We search for the biaxial strain in the (001) plane that brings the in-plane stress of AlBN2 (Pca2_1) to 7.471 GPa, with a tolerance of 2.000 GPa. Each run uses TPSS in VASP. Only the settings -3, -1.5, +1.5 and +3 % are available for runs.

We start at -3 % and obtain -20.723 GPa. The value so far is too low. Since more stretching needs more tensile stress, the next run uses -1.5 %. It gives -9.698 GPa. The last two runs define a line that meets the target near +0.8 %. Running at +1.5 %, the nearest setting, gives 8.401 GPa. This meets the target of 7.471 GPa within the tolerance, and the search stops.